Searching crystals of two elements for a target shear modulus

This search covers 14 crystals of two elements. The goal is a shear modulus of 35.16 GPa within 3.00 GPa, and we calculate candidates one at a time using PET-OMat-S in UPET 0.3.1. From earlier calculations, the volume per atom is already known for every candidate:

<table>
<tr><th>candidate</th><th>volume per atom (Å³)</th></tr>
<tr><td>Zn2Cu5 (C2/m)</td><td>12.5</td></tr>
<tr><td>PtRu3 (Cu3Au type)</td><td>14.2</td></tr>
<tr><td>CoCu3 (P6_3/mmc)</td><td>11.6</td></tr>
<tr><td>Mg3As2 (P-3m1)</td><td>21.6</td></tr>
<tr><td>Pd2Pt7 (P-31m)</td><td>15.5</td></tr>
<tr><td>Ge2Sn3 (P4/mbm)</td><td>24.7</td></tr>
<tr><td>Li3P (P6_3/mmc)</td><td>14.6</td></tr>
<tr><td>MoTe2 (Pa-3)</td><td>25.5</td></tr>
<tr><td>FeNi2 (P-6m2)</td><td>11.1</td></tr>
<tr><td>LiCl (wurtzite)</td><td>20.9</td></tr>
<tr><td>Ni2Mo3 (C2/m)</td><td>13.7</td></tr>
<tr><td>Na3Sb (P6_3/mmc)</td><td>29.9</td></tr>
<tr><td>RbF (rock salt)</td><td>23.6</td></tr>
<tr><td>PbO (rock salt)</td><td>18.2</td></tr>
</table>

Among crystals of two elements, a larger volume per atom has mostly gone with a lower shear modulus in earlier results. We use that to guide the choice.

1. To start, we calculate LiCl and get 9.06 GPa.
2. Too low a value calls for a smaller volume per atom. The candidate Pd2Pt7, with 15.5 Å³, is calculated next and gives 40.42 GPa.
3. The value lies above the target, and PbO, whose volume per atom of 18.2 Å³ is larger, is tried next. The result is 35.63 GPa.

This is the crystal we were looking for, so the search stops here.